This section records a search for the biaxial strain in the (001) plane that brings the phonon-limited hole mobility at 300 K normal to the strained plane of CdZnS2 (P-4m2) to 35.9 cm²/(V s), with a tolerance of 0.4 cm²/(V s). All runs use PBEsol in Quantum ESPRESSO. For the mobility, the bands were fitted to HSE06 in VASP, and the electron–phonon couplings come from a GGA in Quantum ESPRESSO. Calculations are available only at the following settings: -0.5, 0, +0.5 and +1 %.

Starting at 0 %, the result is 42.2 cm²/(V s).

Too high so far. To find out which way to move, a second run is made at +0.5 %, and it yields 39.2 cm²/(V s).

The last two runs, joined by a straight line, point to about +1.05 %. The nearest setting that can be used is +1 %, giving 36.2 cm²/(V s).

That is close enough to 35.9 cm²/(V s), and no further runs are made. In total three runs were needed.